### Search over biaxial strain in the (0001) plane for a wanted mean nearest-neighbour distance of SiGe3 (R-3m)

For SiGe3 (R-3m), the biaxial strain in the (0001) plane was sought at which the mean nearest-neighbour distance equalled 2.4287 Å to within 0.0007 Å. The runs used PBEsol in VASP 6.6.1. The workflow allowed runs at 0, +1, +2 and +3 % and at no other settings.

A first calculation was made at 0 %. The result was 2.4198 Å.
At this point the result was too low. It is known that stretching a crystal usually moves its atoms apart. The search therefore moved to +1 %, which gave 2.4290 Å.
This value was accepted as within the tolerance, which ended the search.